## Screening films that contain arsenic for a target ionisation energy

The target was an ionisation energy of 6.09 eV, within 0.05 eV, and the candidates were 13 films that contain arsenic. I calculated them one at a time with HSE06 in VASP 6.6.1. I used structures that had been relaxed beforehand with PBEsol. The band gap of each candidate was already known from earlier calculations:

| candidate | crystal structure | film | band gap (eV) |
|---|---|---|---|
| Al2GaAs3(100) | I-4m2 | 6.0 Å | 0.851 |
| Ga2InAs2P(11-20) | P3m1 | 8.1 Å | 1.776 |
| CaCdAsBr(11-20) | P-6m2 | 4.8 Å | 2.744 |
| GaAs(11-20) | wurtzite | 6.0 Å | 1.479 |
| NaAsClF5(001) | – | 8 Å, Cl at the surface | 5.443 |
| GaInAs2(11-20) | R3m | 6.2 Å | 0.845 |
| GaAlAs2(11-20) | P3m1 | 4.0 Å | 2.628 |
| Ga3SbAs2(100) | I-4m2 | 6.2 Å | 0.345 |
| RhAsTe(001) | P2_13 | 6.2 Å | 0.807 |
| Al4AsP3(010) | Cm | 3.9 Å | 2.897 |
| Ga4AsPN2(11-20) | – | 7 Å, P at the surface | 1.349 |
| Cd2AsBr(11-20) | P3m1 | 4.4 Å | 2.681 |
| In2AsP(11-20) | R3m | 8.4 Å | 1.776 |

I relied on a trend seen in earlier results for films that contain arsenic: a larger band gap mostly came with a higher ionisation energy. First I calculated Ga3SbAs2(100). Its ionisation energy was 4.97 eV. That was too low, so I took a crystal with a larger band gap next: Ga2InAs2P(11-20), with a band gap of 1.776 eV. It gave 5.49 eV. From a linear estimate based on the last two results, the target corresponded to a band gap of roughly 3.427 eV. The closest remaining candidate was Al4AsP3(010), at 2.897 eV, which gave 6.42 eV. Joining the last two results with a straight line gave about 2.499 eV for the band gap needed. I picked GaAlAs2(11-20) (2.628 eV), the nearest one left, and got 6.09 eV. The result was within the tolerance, so the search among the crystals ended here after four runs.